This section searches for the biaxial strain in the (10-10) plane that gives NiAs (NiAs type) a volume per atom of 13.498 Å³, within 0.020 Å³, using LDA in CP2K. In this workflow the setting can take the values -1.5, 0, +1.5 and +3 % and nothing in between.

The first run, at -1.5 %, gives 13.359 Å³.

The next run uses 0 %. It was chosen because the value so far is too low and because stretching a crystal usually gives it more volume. The result is 13.501 Å³.

That is close enough to 13.498 Å³ to fall within the tolerance, and the search stops after two runs.